Our question concerns InSbSe3 (R3m): what pressure brings its volume per atom to 22.58 Å³, give or take 0.10 Å³? To find out, we run LDA calculations in CP2K 2026.2. The calculations in this exercise can only be run at the following settings: 0, 2, 4 and 8 GPa.

Our first run is at 0 GPa, and it comes out at 23.82 Å³.

Our current result is too high, and we know that pressure lowers the volume per atom. This tells us which side of the range to search, and the next run, with 4 GPa, gives 22.56 Å³. Since the value now falls within the tolerance, no further runs are needed, and the search finishes after two runs.